Search over share of As replaced by P for a target formation energy in ZnGeAs2 (I-42d)

The aim is to find the share of As replaced by P that brings the formation energy of ZnGeAs2 (I-42d) to −0.269 eV/atom, within 0.003 eV/atom. We answer this with r2SCAN in VASP 6.6.1. The available settings are limited to 0, 25, 50, 75 and 100 %.

Our starting point is 50 %, with a result of −0.253 eV/atom.

This is too high, and a single run does not show which way to go, so we add a run at 100 %. It gives −0.286 eV/atom.

A straight line through the last two runs reaches the target at about 74 %. The nearest available setting is 75 %, which gives −0.269 eV/atom.

This value is within the tolerance, which ends the search.